### The mean nearest-neighbour distance of Cu3Au (Cu3Au type) as a function of biaxial strain in the (001) plane: work so far

Using r2SCAN in the unnamed plane-wave code, we search for the biaxial strain in the (001) plane that brings the mean nearest-neighbour distance of Cu3Au (Cu3Au type) to 2.6253 Å, accepting any result within 0.0010 Å. We can run the calculation at 0, +1.2, +2.4 and +3.6 %, but not at settings between these values.

A first run at +3.6 % yields 2.6219 Å. The first run already used the setting at the end of the range, and its value came out too low. Only settings on one side remain, so the next run used +2.4 %, which gave 2.6272 Å. Settings +2.4 % and +3.6 % sit next to each other and their results enclose the target of 2.6253 Å. Neither is close enough to count. The nearer one is +2.4 %, which gave 2.6272 Å. Drawing a straight line between the two results, the target would be met at roughly +2.8 %.